At which uniaxial strain along z does the shortest interatomic distance of ZnGeP2 (chalcopyrite) reach 2.312 Å, within 0.001 Å? LDA calculations in the unnamed plane-wave code answer this. Calculations are available only at the following settings: -3, -1.5, -0.75 and 0 %.

The run at 0 % comes first and gives 2.317 Å. It is known that stretching a crystal usually moves its atoms apart. As the value is too high, the search moves to -1.5 % and obtains 2.306 Å. A linear estimate from the last two runs points to about -0.68 %. The closest setting available is -0.75 %, which gives 2.311 Å. That meets the target: at -0.75 % the value is 2.311 Å, after three runs.

All runs, in the order performed, are collected in the table below.

| strain (%) | shortest distance (Å) |
|---|---|
| 0 | 2.317 |
| -1.5 | 2.306 |
| -0.75 | 2.311 |